At which strain along [100] under uniaxial stress the uniaxial stress of Si3Ge (C2/m) reaches -2.19 GPa, within 0.20 GPa, is determined below by a series of MACE-MPA-0 calculations in MACE 0.3.16. The available runs are restricted to the settings -1.5, -0.75, +0.75 and +1.5 %.

The initial run is made at -0.75 % and gives -1.09 GPa.

As the current value is too high and more stretching needs more tensile stress, the search moves to -1.5 %. The result there is -2.20 GPa. The result agrees with the target of -2.19 GPa within the tolerance, so no further run is needed.